## Screening crystals that contain caesium by band gap

Among 14 crystals that contain caesium, the aim was a band gap of 5.4 eV to within 0.2 eV. Each candidate was calculated in turn with PBE in ABINIT 10.8.3.

The formation energy of each candidate was known from earlier calculations:

```
candidate,formation energy (eV/atom)
Cs2ScInF6 (Fm-3m),-3.058
Cs4TlF5 (C2/m),-2.438
CsCoCl3 (P6_3/mmc),-1.242
Cs2SnI4BrCl (I4mm),-1.188
CsGeBrCl2 (Cm),-1.347
Cs4RbF5 (C2/m),-2.629
CsNbO3 (cubic perovskite),-2.228
CsNbO3 (P4mm),-2.455
Cs6IClO2 (P-6m2),-1.348
Cs2SnPbCl6 (P4/mmm),-1.541
CsPbF3 (cubic perovskite),-2.550
Cs2Sn4Br5Cl5 (Cm),-1.255
Cs4PdPtF12 (R-3m),-2.161
Cs4VBiCl12 (P-3m1),-1.532
```

The choice was guided by earlier results for crystals that contain caesium: a higher formation energy mostly went with a smaller band gap.

The first candidate was CsNbO3 (P4mm), with a band gap of 1.6 eV.

The value fell short of the target, so we moved to a lower formation energy and took Cs4RbF5 (−2.629 eV/atom), which gave 5.3 eV.

That matched the target of 5.4 eV, so the search stopped after two runs.